This section describes how I searched 9 crystals of three elements for a degree of spin polarisation near the Fermi level of 92.1 % (within 3.0 %), computing the degree of spin polarisation near the Fermi level for each candidate in turn with revTPSS in VASP 6.6.1. All calculations used structures that had previously been relaxed with r2SCAN.

Each candidate's mean atomic mass is known in advance, as shown in the table below.

```
candidate  structure  mean atomic mass (u)
Fe3Co3Pt2      P-4m2                    92
Fe3Pd3Pt2      P-4m2                   110
MnHO2           Cmcm                    22
CuRu2Sn      Heusler                    96
LaTiO3          P3m1                    47
MnPtSb      P4_2/mmc                   124
Co2NiPt         Pmmm                    93
NbVO4           Cmmm                    35
MnCoPd6       P4/mmm                    94
```

Among crystals of three elements, a higher mean atomic mass has mostly gone with a lower degree of spin polarisation near the Fermi level in earlier results, and I chose candidates accordingly.

1. The first candidate is MnHO2, whose degree of spin polarisation near the Fermi level comes out as 100.0 %.
2. Because this is too high, I picked NbVO4 next, with a higher mean atomic mass (35 u). The calculation yields 93.0 %.

This crystal is therefore the one I was looking for.